**Selecting from crystals that contain silicon a crystal of given basal-plane thermal expansion coefficient at 300 K**

Calculations with VASP, using r2SCAN, are performed candidate by candidate in order to find which of 11 crystals that contain silicon has a basal-plane thermal expansion coefficient at 300 K of 3.7 ×10⁻⁶/K, within 0.4 ×10⁻⁶/K. For each candidate the formation energy has been computed before, and the results are set out here.

```
candidate  structure  formation energy (eV/atom)
SiGe           P-6m2                        0.03
SiGe           P-3m1                        0.02
SiC         wurtzite                       −0.36
MoSi2         P6_222                       −0.43
SiO2          P3_221                       −3.06
Co3IrSi4          R3                       −0.51
Co3NiSi4          R3                       −0.49
SiO2           I-42d                       −3.05
WSi2          P6_222                       −0.23
SiC           P6_3mc                       −0.36
CrSi2         P6_222                       −0.24
```

The choice is guided by earlier results for crystals that contain silicon, in which the basal-plane thermal expansion coefficient at 300 K is mostly smaller where the formation energy is higher.

1. The calculation for SiO2 (I-42d), the first candidate, yields 15.8 ×10⁻⁶/K.
2. As the result exceeds the target, the next candidate should have a higher formation energy. SiGe (P-6m2), with 0.03 eV/atom, yields 3.9 ×10⁻⁶/K.

As the value lies within the tolerance of the target, this crystal is the one sought, found after two runs.